We want the static permittivity of Sr2HfSnO6 (C2/m) to come to 17.69, within 0.20, by changing the pressure. Calculations with PBEsol in VASP show when it does. The choice is limited to 0, 4, 8 and 12 GPa, the only settings at which runs can be made.

The first run, at 0 GPa, gives 22.51. The first result, taken at an end of the range, was too high. That leaves settings on one side only, so we go on with 4 GPa, which yields 20.29. Draw a straight line through the last two results: it hits the target near 8.7 GPa. The nearest setting we can use is 8 GPa, and it gives 18.76. From the last two runs, a linear estimate puts the target at about 10.8 GPa. At 12 GPa, the nearest available setting, the result is 17.67. This meets the target of 17.69: 12 GPa gives 17.67, and the search ends after four runs.